This section looks for the biaxial strain in the (11-20) plane at which the volume per atom of BN (wurtzite) is 5.80 Å³, within 0.02 Å³. All runs use vdW-DF-cx in SIESTA. The accessible settings are limited to -1.6, -0.8, 0, +0.8 and +1.6 %, and no intermediate values can be run.

Starting at 0 %, the result is 5.96 Å³. At this stage the value is too high. Given that stretching a crystal usually gives it more volume, −0.8 % is the setting to try next, and it gives 5.87 Å³.

A straight line through the last two runs reaches the target at about −1.42 %. The nearest available setting is −1.6 %, which gives 5.79 Å³. This is within the tolerance of the target, and the search ends.